### Finding the pressure that gives ZnCl2 (R-3m) a chosen lattice parameter a

At which pressure does the lattice parameter a of ZnCl2 (R-3m) come to 3.544 Å, within 0.002 Å? We determine this with PBE+D3(BJ) in VASP. The available settings are 0, 0.5, 1 and 1.5 GPa, and no others.

At 0 GPa, the first run yields 3.554 Å.
The value so far is too high. Since pressure usually shortens the lattice parameters, the next run moves to 0.5 GPa, which gives 3.543 Å.
The value falls within the tolerance, and the search concludes here.